For AlGa4As4P (Cm), the biaxial strain in the (001) plane that gives a minimum direct gap of 0.94 eV, within 0.02 eV, is sought with PBE calculations in SIESTA 5.4.2. Structures were relaxed beforehand with PBEsol. Runs can be made at 0, +0.75, +1.5 and +2.25 % and at no other settings.

The first run, at +0.75 %, gives 1.08 eV. This is above the target. To find the direction, a second run follows at +1.5 %, giving 0.94 eV. That meets the target of 0.94 eV within tolerance. The search stops here, after two runs.